Task: among 11 crystals of four elements, find one with an effective hole mass of 0.7 mₑ, within 0.1 mₑ. I compute one candidate at a time, using PBE+D3(BJ) in SIESTA. All structures had been relaxed with PBEsol first.

Earlier calculations give the band gap of each candidate:

```
candidate   structure  band gap (eV)
Mg2Zn2OF6        Pmmn            4.1
AlGa2AsP2       I-4m2            1.5
SiGeSnN4       P2_1/m            1.8
CsRbPb2Cl6     P4/mmm            2.0
Al4Ga4AsP7       P3m1            1.2
La8Se7SO4          P1            2.1
MgCu2SnS4         I-4            0.5
AlGaInAs3        Fdd2            0.7
Cs2RbInF6       Fm-3m            5.6
Al8Sb4AsP3        R3m            0.4
Al2GaIn2P5         Cm            1.2
```

Previous results for crystals of four elements link band gap and effective hole mass. Those with a larger band gap mostly have a larger effective hole mass, and I choose on that basis. I begin with Mg2Zn2OF6 and get an effective hole mass of 2.7 mₑ. That is above the target. Next is Al8Sb4AsP3, with a smaller band gap of 0.4 eV. Result: 0.2 mₑ. That is below the target. Next is Al4Ga4AsP7, with a larger band gap of 1.2 eV. Result: 0.3 mₑ. Too low a result was obtained, and the next candidate, CsRbPb2Cl6, was picked for its larger band gap of 2.0 eV. Its result is 0.2 mₑ. The result for CsRbPb2Cl6 moved away from the target, against the rule of thumb. So the band gap is not all that counts. I continue. As the value falls short of the target, a candidate with a larger band gap is chosen, namely La8Se7SO4 (2.1 eV), which yields 0.8 mₑ. That matches 0.7 mₑ, so the search ends here.